## Share of Zn replaced by Mg and the band gap of Zn3Be2O5 (Imm2)

For Zn3Be2O5 (Imm2), the question was at which share of Zn replaced by Mg its band gap would equal 1.72 eV, within 0.10 eV. It was answered with PBEsol calculations run in VASP. No runs were possible at settings other than 0, 33.3, 66.7 and 100 %.

The first calculation was done at 100 % and gave 4.05 eV. Because the first run had already used an extreme setting and its value was too high, the search could only move in one direction. The next run used 66.7 %, which gave 3.00 eV. A straight line through the last two runs reached the target at about 26 %. The nearest available setting was 33.3 %, which gave 2.27 eV. The straight line through the two latest points met the target at about 8 %. At 0 %, the nearest available setting, the result was 1.76 eV. Since this lay within the tolerance, the search was complete.